Na3SbSe4 (I-43m): control of the in-plane stress by variation of the biaxial strain in the (001) plane

The aim is to identify the biaxial strain in the (001) plane for which the in-plane stress of Na3SbSe4 (I-43m) equals -0.63 GPa to within 0.08 GPa. This is addressed by calculations with VASP 6.6.1 at the PBE level. Runs are possible at -2.4, -1.2, +1.2 and +2.4 % only, and no other settings were considered.

The initial run is performed at +2.4 % and gives 0.77 GPa.

Because more stretching needs more tensile stress, and the current value is too high, the search was moved to -1.2 %. There, -0.40 GPa was obtained.

The last two runs define a straight line that meets the target near -1.9 %. The closest setting that can be used is -2.4 %, which gives -0.81 GPa.

The results for -2.4 % and -1.2 %, two adjacent settings, lie on either side of -0.63 GPa, and both lie outside the tolerance. -2.4 % gives the closest value, -0.81 GPa. A linear estimate between the two results places the target at about -1.9 %.